Find the pressure for which the Fermi velocity of AgW3 (P2/m) equals 3.763 ×10⁵ m/s, within 0.008 ×10⁵ m/s. The calculations use PBE and run in ABINIT. Calculations are available only at 0, 2.5, 5 and 7.5 GPa.

We start at 0 GPa. The result is 3.676 ×10⁵ m/s. Step 2. The value from the first run is too low. That run used an end setting, so all remaining settings lie on one side of it. We take 5 GPa next. The result is 3.743 ×10⁵ m/s. The last two runs define a straight line. On it, the target lies at roughly 6.5 GPa. The closest setting we can use is 7.5 GPa, which gives 3.781 ×10⁵ m/s. Compare the neighbouring settings 5 GPa and 7.5 GPa. One result lies above 3.763 ×10⁵ m/s and one below. Neither is within the tolerance, so no setting fits. The nearer result belongs to 7.5 GPa: 3.781 ×10⁵ m/s. A straight line between them meets the target at about 6.3 GPa.

The next table sums up every run described above. The order is the order of the runs.

| pressure (GPa) | mean Fermi velocity (×10⁵ m/s) |
|---|---|
| 0 | 3.676 |
| 5 | 3.743 |
| 7.5 | 3.781 |